The question here is which of 10 films with (11-20) faces reaches an ionisation energy of 5.707 eV, within 0.200 eV. Candidates are calculated one after the other with HISS, using the unnamed code. All crystal structures in this set come from an earlier relaxation with r2SCAN.

Listed below is the band gap for each candidate, known from calculations carried out earlier.

| candidate | crystal structure | film | band gap (eV) |
|---|---|---|---|
| Al3InBAs5(11-20) | R3m | 5.9 Å | 0.787 |
| Ca2SF2(11-20) | P-3m1 | 9.7 Å | 4.296 |
| PbTe(11-20) | NiAs type | 11.2 Å | 0.363 |
| Ga4BSb2As3(11-20) | R3m | 4.0 Å | 2.179 |
| Al3GaP2N2(11-20) | P3m1 | 3.5 Å | 3.944 |
| GaInF6(11-20) | R-3 | 10.3 Å | 6.831 |
| MgZn2N2(11-20) | P-3m1 | 6.6 Å | 2.314 |
| MnNiF6(11-20) | R-3 | 4.9 Å | 3.240 |
| ZnMoN2(11-20) | P6_3/mmc | 4.3 Å | 0.934 |
| CuSiAsS(11-20) | R3m | 7.5 Å | 1.521 |

Within films with (11-20) faces, previous results show a link between the two properties: a larger band gap mostly means a higher ionisation energy. The next candidate is chosen with this in mind.

MnNiF6(11-20) is calculated first, with a result of 10.897 eV.

That is above the target. The next candidate therefore has a smaller band gap: PbTe(11-20), at 0.363 eV, which gives 4.701 eV.

Drawing a straight line through the last two points gives a band gap of roughly 0.830 eV for the target, and the nearest remaining candidate, Al3InBAs5(11-20) (0.787 eV), yields 5.223 eV.

By a linear estimate from the last two results, the target corresponds to a band gap near 1.180 eV. The closest remaining candidate is ZnMoN2(11-20) (0.934 eV), which yields 4.886 eV.

Against the rule of thumb, the result moved away from the target with ZnMoN2(11-20). The band gap does not account for everything, so the search goes on. To bring the result up, the search picks a crystal with a larger band gap: Ga4BSb2As3(11-20) (2.179 eV). It gives 5.747 eV.

It matches the target of 5.707 eV, so the search ends here.